Calculations with PBEsol in GPAW are used to track down the thickness of a hydrogen-capped film with (110) faces at which the ionisation energy of SnC (zinc blende) comes to 4.9 eV, allowing a margin of 0.1 eV. Because runs can only be performed at 3.6, 5.3, 7.1 and 8.9 Å, the question comes down to choosing among these settings.

The search begins at 5.3 Å, where the result is 4.6 eV.

Too low, then. With just one result there is no telling which way to turn, so the search tries 3.6 Å next and obtains 4.9 eV.

This result is close enough to the target of 4.9 eV, and the search stops.